Runs with r2SCAN in GPAW are used to find a crystal with a density of states near the Fermi level of 1.3 states/eV per atom, within 0.1 states/eV per atom. There are 10 crystals that contain tantalum to choose from, and they are calculated one at a time. For every candidate, the mean atomic mass is already known. It is given in the table below.

```
candidate,structure,mean atomic mass (u)
Ta3Cu,Cu3Au type,152
TaNb3C4,Pm-3m,63
HfTaSiGe,P2_1/m,115
TiTaNbMo3,Cmm2,102
Ti3TaAl2C2,P3m1,50
TiTaAl3Co3,R-3m,61
Ta6Nb,C2/m,168
ZrTaC2,P4/mmm,74
TaW2Si4Ge2,Cm,90
HfTa2N3,P-3m1,97
```

Within crystals that contain tantalum, the density of states near the Fermi level is mostly higher where the mean atomic mass is higher. This rule from earlier results directs the search. The search starts with TiTaAl3Co3. The result is 0.5 states/eV per atom. The value is below the target. The next candidate should have a higher mean atomic mass. Ta3Cu has 152 u, and it gives 1.1 states/eV per atom. The result is too low. So the search turns to a higher mean atomic mass. The choice is Ta6Nb, at 168 u. Its result is 1.3 states/eV per atom. The target of 1.3 states/eV per atom is reached within the tolerance. This crystal is the answer, found after three runs.